The aim was to find which of 13 sulfur-doped crystals had a change in volume per atom of 10.25 %, within 0.20 %. The change in volume per atom was calculated for one candidate at a time with r2SCAN in the unnamed code.

Earlier calculations had already given the distance to the site's neighbours for every candidate. These values are shown in the table.

| candidate | crystal structure | defect | mean distance to neighbours (Å) |
|---|---|---|---|
| MnB2 | P6/mmm | S-doped, cell of 24 atoms | 1.89 |
| MgSe | rock salt | S-doped, cell of 54 atoms | 2.67 |
| MgVO3 | Cmcm | S-doped, cell of 40 atoms | 2.05 |
| Nb2AsP | Imm2 | S-doped, cell of 36 atoms | 2.57 |
| Ba2ZrO4 | I4/mmm | S-doped, cell of 35 atoms | 2.47 |
| Y3SnC | Pm-3m | S-doped, cell of 35 atoms | 2.60 |
| Ba2IrO4 | I4/mmm | S-doped, cell of 35 atoms | 2.33 |
| BaZnSnSb2 | Cmc2_1 | S-doped, cell of 30 atoms | 3.21 |
| Zn2TeSe | P-4m2 | S-doped, cell of 32 atoms | 2.37 |
| Ba2MgP2 | Ibam | S-doped, cell of 30 atoms | 2.62 |
| Ti5Se4 | I4/m | S-doped, cell of 27 atoms | 2.51 |
| Zr3CN | R3c | S-doped, cell of 30 atoms | 2.48 |
| KMo3Se3 | P6_3/m | S-doped, cell of 28 atoms | 2.55 |

For sulfur-doped crystals, earlier results indicated that the change in volume per atom was mostly smaller when the distance to the site's neighbours was larger. Candidates were picked on that basis.

The first calculation, for S-doped Zn2TeSe, returned -2.37 %. Below target, so the search moved to a smaller distance to the site's neighbours: S-doped MnB2 (1.89 Å) gave 10.25 %. It matched 10.25 % within the tolerance, which identified it as the crystal looked for. The search took two runs.